### Search among crystals of space group R3m that contain antimony for a wanted minimum direct gap

The question was which of 8 crystals of space group R3m that contain antimony would give a minimum direct gap of 1.174 eV, with a tolerance of 0.030 eV. Candidates were calculated one after the other with HSE06 in VASP 6.6.1. The geometries came from an earlier relaxation with LDA. For all candidates, the mean atomic mass was available in advance, as listed in the following table.

```
candidate,mean atomic mass (u)
Al3Ga2Sb5,82.9
GaInSbAs,95.3
Al2BiSb,96.2
B2SbAs,54.6
Al2Ga3Sb3As2,77.8
Al2SbAs,62.7
AlGa4Sb5,91.5
AlGaSbAs,73.3
```

For crystals of space group R3m that contain antimony, earlier results had shown that the mean atomic mass and the minimum direct gap mostly moved in opposite directions, with a higher mean atomic mass giving a smaller minimum direct gap. We relied on this when choosing. GaInSbAs was taken first, and its minimum direct gap came out at 0.719 eV. Since the value was too low, the next candidate had a lower mean atomic mass. This was Al3Ga2Sb5, with a mean atomic mass of 82.9 u, and it gave 1.411 eV. A straight line through the last two results put the target at a mean atomic mass of about 87.1 u. Of the candidates left, AlGa4Sb5 came nearest, at 91.5 u, and it gave 1.155 eV. This was the crystal in question, found after three runs.